In this example we want to find the pressure at which the density of HfRhGe (P-62m) comes to 12.087 g/cm³, within 0.020 g/cm³. We answer this with calculations using r2SCAN in GPAW. Only 0, 2, 4, 6 and 8 GPa are available as settings for the runs, and any answer must be chosen from among them.

Our first calculation, at 6 GPa, yields 12.324 g/cm³.

Since the result so far is too high and since pressure raises the density, the sensible next step is 2 GPa. Running it gives 12.090 g/cm³. This is close enough to 12.087 g/cm³ to count as a match, so no further runs are needed. In total we made two runs.